## Finding a crystal with a set transverse speed of sound among crystals of two elements

The task was to find, among 12 crystals of two elements, one whose transverse speed of sound was 2.651 km/s within 0.100 km/s. Candidates were calculated one at a time with r2SCAN+SOC in VASP 6.6.1. Below is the mean atomic mass of each candidate, which was known before the search.

```
candidate             mean atomic mass (u)
Ge3As4 (P-43m)                       73.94
InN (rock salt)                      64.41
ScIn3 (Cu3Au type)                   97.35
Mg2Si (antifluorite)                 25.56
YPt3 (Cu3Au type)                   168.54
Si3As4 (P-43m)                       54.85
ScF3 (ReO3 type)                     25.49
YSb (rock salt)                     105.33
AlF3 (ReO3 type)                     20.99
ScN (rock salt)                      29.48
YBi (rock salt)                     148.94
ScAl3 (Cu3Au type)                   31.48
```

Among crystals of two elements, earlier results had shown that the transverse speed of sound was mostly lower where the mean atomic mass was higher. We used this to pick candidates. First, YPt3 was calculated and gave 2.198 km/s. Too low: the next choice was YBi, whose mean atomic mass was lower at 148.94 u. The result was 2.138 km/s. Against the rule, the result for YBi was further from the target. Factors other than the mean atomic mass played a part, and the search went on. To bring the value up, we picked YSb, with a lower mean atomic mass of 105.33 u, and obtained 2.616 km/s. It met the target of 2.651 km/s, so no further crystals were examined.